### Finding the pressure that gives Zr2HfTiO8 (P-42m) a chosen density

The question here is which pressure sets the density of Zr2HfTiO8 (P-42m) to 7.245 g/cm³, within 0.010 g/cm³, and we answer it with PBEsol calculations in GPAW. The available settings are 0, 2.5, 5, 7.5 and 10 GPa, and no others.

The first run, at 5 GPa, gives 7.102 g/cm³. The current result is too low. It is known that pressure raises the density. The search accordingly steps to 7.5 GPa, where the value becomes 7.172 g/cm³.

A straight line through the last two runs reaches the target at about 10.1 GPa. The nearest available setting is 10 GPa, and it gives 7.240 g/cm³. With this value inside the tolerance, no further run is needed.